## Strain along [1-100] under uniaxial stress required for a given volume per atom of CdZnS2 (P3m1)

Calculations with PBE in VASP 6.6.1 are used to find the strain along [1-100] under uniaxial stress that gives CdZnS2 (P3m1) a volume per atom of 22.99 Å³, with a tolerance of 0.01 Å³. Runs are available at -0.75, 0, +0.75 and +1.5 % and at no intermediate or further settings.

The first run, at 0 %, gives 23.06 Å³. It is known that stretching a crystal usually gives it more volume. With the current value too high, this points to -0.75 % as the next setting. The run gave 22.99 Å³. This is sufficiently close to the target of 22.99 Å³, so the search ends after two runs.